**Searching crystals of space group P3m1 that contain sulfur for a target band gap**

Among 13 crystals of space group P3m1 that contain sulfur, the aim is to find one whose band gap equals 1.890 eV to within 0.080 eV. Candidates are calculated one after another with PBE in FLEUR. For all candidates, the mean atomic mass is already available, as listed below.

```
candidate,mean atomic mass (u)
Zn2SeS,60.4
MgZnS2,38.5
MgHgS2,72.3
Pd2Pt2Te2SeS,121.2
MgCdS2,50.2
Zn3Se2S,64.4
Al2CS,24.5
Cd2HgS3,86.9
ZnHgTeS,106.4
Cd4Pb2TeS5,96.0
BeCdSeS,58.1
ZnHgS2,82.5
MgCd2SeS2,65.4
```

Within crystals of space group P3m1 that contain sulfur, earlier results link a higher mean atomic mass to a smaller value of band gap in most cases. The candidates are chosen accordingly.

1. The search starts with Cd4Pb2TeS5, whose band gap comes out as 0.900 eV.
2. The result lies below the target. The search therefore moves to BeCdSeS, whose mean atomic mass is lower at 58.1 u, and obtains 1.022 eV.
3. To raise the value, the next candidate is MgZnS2, with a lower mean atomic mass of 38.5 u. Its result is 2.387 eV.
4. The last two results, joined by a straight line, point to a mean atomic mass of about 45.6 u. MgCdS2, with 50.2 u, is the closest remaining candidate and gives 1.915 eV.

This crystal fulfils the condition, which concludes the search.